# Search over strain along [0001] under uniaxial stress for a given mean nearest-neighbour distance of Ru6WMo (P-6m2)

The question addressed here is at which strain along [0001] under uniaxial stress the mean nearest-neighbour distance of Ru6WMo (P-6m2) comes to 2.683 Å, allowing a deviation of 0.003 Å. Calculations with PBE, run in VASP, are used to answer it. The settings available for runs are -2, -1, 0, +1 and +2 %, and each run uses exactly one of them.

The initial run is made at 0 % and gives 2.697 Å. The value so far was too high, and since stretching a crystal usually moves its atoms apart, the search moved to −2 %, which gave 2.666 Å. A linear estimate from the last two runs places the target near −0.9 %, so the next run is made at the nearest available setting, −1 %. It yields 2.681 Å. This meets the target of 2.683 Å within the tolerance, and the search stopped after three runs in total.